Pressure as a means of setting the mean nearest-neighbour distance of ZnHgSeS (P3m1)

The aim is to find the pressure that brings the mean nearest-neighbour distance of ZnHgSeS (P3m1) to 2.406 Å with a tolerance of 0.001 Å. Calculations are carried out at the r2SCAN level in GPAW. No settings other than 0, 0.5, 1 and 1.5 GPa were included in the calculations.

A first run is performed at 0 GPa and gives 2.418 Å. The present value is too high. Because pressure usually brings the atoms closer together, the appropriate next setting is 1 GPa, and this yields 2.406 Å. The result agrees with 2.406 Å to within the tolerance, so the search ends here, after two runs in total.